At which biaxial strain in the (10-10) plane does the mean nearest-neighbour distance of SiC (P6_3mc) come to 1.899 Å, within 0.001 Å? To answer this, PET-OMat-S calculations are run in UPET at several settings. The set of settings for which runs can be carried out is fixed to -1.5, 0, +1.5 and +3 %.

The search starts at 0 %, where the result is 1.895 Å. The current result is too low. Since stretching a crystal usually moves its atoms apart, the next setting is chosen on the side that corrects this, which is +3 %. It gives 1.903 Å. A linear estimate from the last two results places the target near +1.5 %. The next run is therefore at +1.5 %, the closest setting available, and it gives 1.899 Å. This result is within the tolerance, so the search ends here.